Search among films with (110) faces for a crystal with a specified surface energy

We searched 15 films with (110) faces for a crystal whose surface energy equals 2.40 J/m² to within 0.03 J/m², calculating one candidate at a time with Stillinger-Weber in LAMMPS. The mean nearest-neighbour distance of each candidate, known from earlier calculations, is listed below.

| candidate | crystal structure | film | mean nearest-neighbour distance (Å) |
|---|---|---|---|
| ZnSe(110) | zinc blende | 16.2 Å | 2.4547 |
| HgSe(110) | zinc blende | 17.4 Å | 2.6343 |
| CdZnS2(110) | I-42d | 7.9 Å | 2.3957 |
| GaN(110) | zinc blende | 9.6 Å | 1.9536 |
| CdSe(110) | zinc blende | 11.0 Å | 2.6197 |
| HgS(110) | zinc blende | 14.6 Å | 2.5366 |
| Cd2SeS(110) | I-42d | 8.4 Å | 2.5521 |
| ZnS(110) | zinc blende | 15.2 Å | 2.3397 |
| HgTe(110) | zinc blende | 11.6 Å | 2.7972 |
| Zn2CdS3(110) | Cmc2_1 | 5.8 Å | 2.3769 |
| CdS(110) | zinc blende | 10.4 Å | 2.5266 |
| HgZnTe2(110) | I-42d | 11.1 Å | 2.6844 |
| CdTe(110) | zinc blende | 9.4 Å | 2.8170 |
| ZnTe(110) | zinc blende | 10.9 Å | 2.6417 |
| Cd3SeS2(110) | Cmc2_1 | 18.8 Å | 2.5435 |

Candidates were selected using the trend found earlier for films with (110) faces: a larger mean nearest-neighbour distance mostly came with a lower surface energy. A first calculation for CdS(110) yielded a surface energy of 0.92 J/m². The result was too low, so a crystal with a smaller mean nearest-neighbour distance was chosen next: GaN(110), with a mean nearest-neighbour distance of 1.9536 Å. It gave 2.42 J/m². This crystal was therefore the one sought, and the search ended.